For SrTe (rock salt), the biaxial strain in the (111) plane is adjusted until the minimum direct gap comes to 2.29 eV, within 0.01 eV. The minimum direct gap is calculated with PBE in GPAW 26.7.0. Geometries were taken from a PBEsol relaxation done beforehand. Runs are available only at -3.6, -2.4, -1.2 and 0 %.

At 0 %, the first run gives 2.46 eV.
The starting setting was the most extreme one available. Its value exceeded the target. Settings on the far side do not exist, so the search moved the other way. With -1.2 %, the value is 2.37 eV.
A straight line through the last two results meets the target near -2.3 %. The run at -2.4 % gives 2.28 eV.
This value lies close enough to the target of 2.29 eV. The search is complete.